The volume per atom of KCl (rock salt) depends on the pressure. Using PET-OMAD-S in UPET, we search for the setting that brings it to 27.72 Å³, within 0.30 Å³. The setup permits calculations at 0, 2, 4 and 8 GPa, and no other values can be chosen.

The run at 0 GPa serves as a starting point and gives 30.40 Å³.

Because the current value is too high and pressure lowers the volume per atom, the setting is moved accordingly. The run at 2 GPa gives 27.82 Å³. This agrees with the target of 27.72 Å³ within the tolerance, which concludes the search after two runs.